## Setting the lattice parameter a of V (bcc) by pressure

The task is to determine the pressure that brings the lattice parameter a of V (bcc) to 2.9655 Å within 0.0020 Å. All runs use SCAN in GPAW. The accessible settings are limited to 0, 2.5, 5, 7.5 and 10 GPa.

Run 1 at 0 GPa: 2.9825 Å. Status: too high. Because pressure usually shortens the lattice parameters, the search moves to 2.5 GPa, which yields 2.9703 Å.

Correct direction, insufficient step. Next: 7.5 GPa. Result: 2.9475 Å. Between 2.5 GPa and 7.5 GPa the result crosses the target. The run at 5 GPa gives 2.9586 Å. The results for the adjacent settings 2.5 GPa and 5 GPa enclose 2.9655 Å, yet each lies outside the tolerance. The closest result belongs to 2.5 GPa and amounts to 2.9703 Å. Joining the two results by a straight line gives an estimate of about 3.5 GPa for the target.